One of 15 crystals that contain selenium is to be found whose maximum zone-centre phonon frequency without LO shift is 284.9 cm⁻¹, to within 9.0 cm⁻¹. PET-MAD-S 1.6 calculations in UPET treat one candidate at a time. Table: mean nearest-neighbour distance for each candidate, from earlier calculations.

```
candidate	mean nearest-neighbour distance (Å)
ZnSn4Te4Se (I4mm)	2.944
Li2CdSiSe4 (I-4)	2.401
Hg5SeS4 (Immm)	2.752
Zn3CdSeS3 (Pm)	2.372
MgPb3Te2Se2 (R3m)	3.038
Zn2HgSeS2 (Imm2)	2.405
Zn2Al3InSe8 (C2)	2.425
Zn3Pb3Se4S2 (P4mm)	2.530
Cd6TeSe3S2 (P3m1)	2.617
GaAgTeSe (P3m1)	2.494
Na4SeS (P4/mmm)	2.857
Hg2SnTeSe2 (Imm2)	2.877
ZnGaAgSe3 (Cm)	2.445
Mg3Pb3Se4S2 (P4mm)	2.715
Pb5Te3SeS (I4mm)	3.076
```

Earlier results for crystals that contain selenium show that those with a larger mean nearest-neighbour distance mostly have a lower maximum zone-centre phonon frequency without LO shift. This guides the choice.

For Hg2SnTeSe2, the first candidate, the maximum zone-centre phonon frequency without LO shift is 144.8 cm⁻¹. To raise the result, the next crystal has a smaller mean nearest-neighbour distance: Zn2Al3InSe8, 2.425 Å, giving 380.2 cm⁻¹. A linear estimate puts the target at a mean nearest-neighbour distance of about 2.608 Å. Cd6TeSe3S2, at 2.617 Å, is the nearest remaining candidate and gives 283.2 cm⁻¹. After three runs, Cd6TeSe3S2 meets the target with 283.2 cm⁻¹.